## Biaxial strain in the (100) plane needed for a chosen effective hole mass in Cs2SnICl5 (I4mm)

I want the biaxial strain in the (100) plane at which the effective hole mass of Cs2SnICl5 (I4mm) reaches 1.247 mₑ, within 0.007 mₑ. I calculate it with PBE in ABINIT 10.8.3. Only -1.5, 0, +1.5 and +3 % can be computed, so I stay with those.

The first run, at 0 %, gives 1.284 mₑ. The result is too high. With only one point I do not know which way to move, so I run −1.5 %: 1.245 mₑ. That is within the tolerance, so I stop here.